Our target is an electron affinity of 2.23 eV, within 0.10 eV, among 14 films with (11-20) faces that contain oxygen. The electron affinity is calculated one crystal at a time with PBE in VASP. From earlier calculations we already know the band gap of each candidate:

```
candidate	crystal structure	film	band gap (eV)
NaLaSeO(11-20)	R3m	4.0 Å	2.6
ScInCdO4(11-20)	R3m	8.7 Å	1.4
Zn6Cd2S7O(11-20)	–	8 Å, O at the surface	1.9
BaMgC2O6(11-20)	R-3m	5.1 Å	3.9
ZnHgO2(11-20)	P3m1	5.1 Å	1.4
TeO3(11-20)	R-3c	5.1 Å	0.9
Li2TaSbO6(11-20)	R-3	5.2 Å	2.5
Y2SO2(11-20)	P-3m1	7.6 Å	2.6
Be3Se2O(11-20)	–	11 Å, O at the surface	3.2
LaAgO2(11-20)	P6_3/mmc	5.8 Å	2.1
KBiO3(11-20)	R-3c	6.0 Å	0.2
ZnBeO2(11-20)	P3m1	8.9 Å	2.4
MgCd2O3(11-20)	P3m1	3.5 Å	1.7
Mg3ZnO4(11-20)	P3m1	8.2 Å	2.3
```

We can use a trend from earlier results. For films with (11-20) faces that contain oxygen, the electron affinity is mostly smaller where the band gap is larger. Our first calculation, for Zn6Cd2S7O(11-20), gives 4.01 eV. That is too high, so next we take a crystal with a larger band gap: Be3Se2O(11-20), whose band gap is 3.2 eV. It gives 2.02 eV. The value is too low. Going to a smaller band gap, the next candidate is NaLaSeO(11-20) at 2.6 eV, giving 2.24 eV. This crystal meets the target, and we stop after three runs.